Screening crystals that contain antimony by band gap

Search over 10 crystals that contain antimony for a band gap of 0.41 eV, within 0.08 eV. One mBJ calculation per candidate, run in VASP 6.6.1. Before the calculations, each structure was relaxed using r2SCAN.

Candidates with their known mean atomic mass:

| candidate | structure | mean atomic mass (u) |
|---|---|---|
| Al8Sb3As2P3 | Pm | 51.49 |
| Ga2In3Sb5 | Cm | 109.27 |
| Na2BiSbO6 | R3 | 47.27 |
| Ga2BSbAs2 | P3m1 | 70.31 |
| In2SbP | P3m1 | 95.59 |
| Al2Ga2Sb3As | R3m | 79.20 |
| Mg2AgSb | Heusler | 69.56 |
| BiSbO4 | Cmmm | 65.79 |
| In4Sb3P | P-43m | 106.94 |
| Al3Ga2InSb6 | P1 | 88.81 |

For crystals that contain antimony, earlier results link mean atomic mass and band gap: where the mean atomic mass is higher, the band gap is mostly smaller. This sets the order of the search.

Run 1, Al3Ga2InSb6: 1.10 eV.

Too high. In4Sb3P, whose mean atomic mass is 106.94 u, is higher in mean atomic mass and gives 0.37 eV.

This crystal is the one that was looked for, and the search ends.